The target is a mean nearest-neighbour distance of 2.5320 Å for Fe2Ni2PdPt (P2/m), with a tolerance of 0.0008 Å. The setting varied is the shear strain between [001] and [010]. Each run uses MACE-MPA-0 in MACE. Calculations are available only at 0, +0.75, +1.5 and +2.25 %.

Run 1 is at +1.5 % and gives 2.5211 Å. This is below the target. A second point is needed to see the trend. At 0 % the value is 2.5317 Å. The result matches the target of 2.5320 Å within the tolerance. No further run is needed.